InAg3Au (R3m): the biaxial strain in the (0001) plane that gives a chosen in-plane stress

At which biaxial strain in the (0001) plane does the in-plane stress of InAg3Au (R3m) reach -6.1 GPa, within 0.5 GPa? Calculations with PBEsol in VASP 6.6.1 answer this. Calculations can be done at -3, -1.5, +1.5 and +3 % and at no other setting.

The first run, at +3 %, gives 3.7 GPa.

It is known that more stretching needs more tensile stress. With the current value too high, the search continues at +1.5 %, which yields 2.2 GPa.

Since the last step fell short, the next run goes further, to -3 %, and gives -6.0 GPa.

The result lies close enough to -6.1 GPa, so the search stops after three runs.

The following table gives each of these runs in order of execution.

```
strain (%)	in-plane stress (GPa)
3	3.7
1.5	2.2
-3	-6.0
```